## Choosing among crystals of space group P-6m2 that contain platinum to match a set longitudinal speed of sound

The aim is to find a crystal among 13 crystals of space group P-6m2 that contain platinum whose longitudinal speed of sound is 3.922 km/s, accurate to 0.090 km/s. Candidates are run one at a time with PET-OMat-S in UPET 0.3.1.

Earlier calculations give the following mean nearest-neighbour distances for the candidates.

| candidate | mean nearest-neighbour distance (Å) |
|---|---|
| PtRu5 | 2.6408 |
| Ag4PtIr3 | 2.7587 |
| TiAgPt2 | 2.7212 |
| DyFePt4 | 2.7217 |
| Ni2CuPt | 2.5480 |
| CoCuPt2 | 2.6450 |
| Ag4Pt3Ir | 2.7845 |
| Pt3Ru3W2 | 2.7283 |
| Co6NiPt | 2.4815 |
| MnFe2Pt | 2.5418 |
| MnFe4CoPt2 | 2.5337 |
| SrAlPt | 2.7973 |
| NiPtRu2 | 2.5938 |

Among crystals of space group P-6m2 that contain platinum, a larger mean nearest-neighbour distance has mostly gone with a lower longitudinal speed of sound in earlier results. We use this to choose the next candidate.

Starting with Ni2CuPt, the result is 4.832 km/s. This is above the target, so we move to a crystal with a larger mean nearest-neighbour distance, namely CoCuPt2 (2.6450 Å), which gives 4.460 km/s. The last two results, taken on a straight line, reach the target at a mean nearest-neighbour distance of approximately 2.7853 Å. The candidate closest to this value is Ag4Pt3Ir (2.7845 Å), for which the result is 3.977 km/s. The result meets the target of 3.922 km/s, so this is the crystal we wanted.